This search looks for the strain along [111] under uniaxial stress at which the transverse strain of ZnS (zinc blende) comes to −0.35 %, within 0.04 %. Each run uses Stillinger-Weber in LAMMPS 22 Jul 2025. Only the values -1, -0.5, +0.5 and +1 % can be sampled in the calculations.

The first run, at +0.5 %, gives −0.19 %. The value is too high at this point. We moved to +1 %, since a crystal that is stretched in one direction usually shrinks across it. The new value is −0.37 %. This is within the tolerance of the target. The search ends here.